Calculations with PBEsol, run in VASP 6.6.1, are used to find the share of Se replaced by Te at which Sn4Se3S5 (Cm) has a density of 5.067 g/cm³ to within 0.020 g/cm³. Runs can be performed only at 0, 33.3, 66.7 and 100 %.

The first run, at 0 %, gives 4.954 g/cm³. Because the opening run sat at an extreme of the range and fell short, the search can move in one direction only. 66.7 % is next and yields 5.185 g/cm³. A straight line through the last two runs reaches the target at about 33 %. The nearest available setting is 33.3 %, which gives 5.076 g/cm³. That meets the target of 5.067 g/cm³ within the tolerance, and the search stops after three runs.